The question was what biaxial strain in the (11-20) plane brings the volume per atom of KNbO3 (R3m) to 12.652 Å³, give or take 0.040 Å³. I searched for the answer with PET-OMAD-S in UPET. Any run I do has to be at one of -4.5, -3, -1.5 and 0 %, as no other settings are possible.

At 0 %, the first result was 12.868 Å³. The last result was too high, and since stretching a crystal usually gives it more volume, −3 % was the sensible next setting. That run gave 12.378 Å³. The last two runs, joined by a straight line, point to about −1.3 %. I went with −1.5 %, the closest I could do, which gave 12.625 Å³. That does it: −1.5 %, with a value of 12.625 Å³, found in three runs.